For TlReS4 (I4_1/amd), the aim is a volume per atom of 27.49 Å³, within 0.20 Å³, and the pressure needed for it is sought through calculations with revTPSS in VASP 6.6.1. Runs could be performed at 0, 1, 2 and 3 GPa and at no other settings.

Starting at 0 GPa, the value obtained is 30.18 Å³. Here the value was too high, and pressure lowers the volume per atom. The next setting chosen on that basis was 2 GPa, giving 27.54 Å³. Since this is within the tolerance of the target value, the search was complete after two runs.